There are 12 crystals that contain tin to choose from, and the target is a Fermi velocity of 7.070 ×10⁵ m/s, within 0.300 ×10⁵ m/s. Each candidate gets its own PBEsol calculation in SIESTA.

Each candidate's mean nearest-neighbour distance has been calculated before, and the values are listed below.

```
candidate     structure  mean nearest-neighbour distance (Å)
ZnSnBiP            Pmm2                               2.5383
Au3Sn             Fm-3m                               2.9117
GeSnPbC            P3m1                               2.3796
Au2Sn            I4/mmm                               2.8791
Cu3Sn             Fm-3m                               2.6274
SiSn          CsCl type                               3.0048
GeSn              P-3m1                               2.6349
GeSn2C             P3m1                               2.3402
AuRhSn2           P-3m1                               2.7095
InNiSn     half-Heusler                               2.6664
InAuPtSn           P3m1                               2.7334
AuSn2              R-3m                               2.7982
```

For crystals that contain tin, earlier calculations suggest that the Fermi velocity is mostly higher when the mean nearest-neighbour distance is larger. The choice of candidates follows that trend. First up is Au2Sn, with a result of 11.898 ×10⁵ m/s. Since the value is above the target, Cu3Sn follows, its mean nearest-neighbour distance of 2.6274 Å being smaller. It returns 12.728 ×10⁵ m/s. That result for Cu3Sn does not fit the rule of thumb, showing that more than mean nearest-neighbour distance is at play. More candidates remain to be tried. Since the value is above the target, GeSn2C follows, its mean nearest-neighbour distance of 2.3402 Å being smaller. It returns 3.986 ×10⁵ m/s. Joining the last two results with a straight line points to a mean nearest-neighbour distance of roughly 2.4415 Å. That makes GeSnPbC, with 2.3796 Å, the next choice. It returns 6.911 ×10⁵ m/s. This crystal fits, and the search ends here.